Let us find the pressure at which ZnSiN2 (P-6m2) reaches a Fermi velocity of 5.059 ×10⁵ m/s, to within 0.010 ×10⁵ m/s. We try settings one at a time, calculating each with Quantum ESPRESSO 7.5 at the PBE+D3(BJ) level. The available settings are limited to 0, 1.5, 3 and 6 GPa.

As a starting point we take 0 GPa, which gives 4.970 ×10⁵ m/s. We began at one end of the range and got a value below the target. The search can only continue in one direction now. Trying 3 GPa gives 5.138 ×10⁵ m/s. A linear estimate from the last two runs puts the target at roughly 1.6 GPa. The nearest setting we can use is 1.5 GPa, which gives 5.062 ×10⁵ m/s. This meets the target of 5.059 ×10⁵ m/s within the tolerance, which took three runs in all.